The task is to find which of 10 crystals that contain antimony has a band gap of 0.29 eV, within 0.02 eV. The band gap is calculated for one candidate at a time, with PW91 in FLEUR. Before these calculations, the structures were relaxed with PBEsol, which is not the method used for the values themselves.

The table below gives the mean atomic mass of each candidate, which is already known.

| candidate | structure | mean atomic mass (u) |
|---|---|---|
| Al2SbAs | P3m1 | 62.7 |
| CaTaSbO6 | F-43m | 48.8 |
| Ni6SbS2 | I4mm | 59.8 |
| Ag3Sb | Cu3Au type | 111.3 |
| Sc2PdPtSb2 | P-4m2 | 105.8 |
| AlGaSbP | Pmm2 | 62.4 |
| In3Sb2As | P3m1 | 110.5 |
| PdSb | NiAs type | 114.1 |
| Cu3AuSb4 | P2/m | 109.3 |
| B2SbP | R3m | 43.6 |

Since earlier results for crystals that contain antimony show that a higher mean atomic mass mostly comes with a smaller band gap, we choose the next candidate with this in mind.

1. For the first candidate, Cu3AuSb4, the calculation gives 0.00 eV.
2. The result is too low, so we pick Sc2PdPtSb2, which has a lower mean atomic mass of 105.8 u. Its calculation gives 0.30 eV.

The search is thus finished after two runs, since this crystal is the one we set out to find.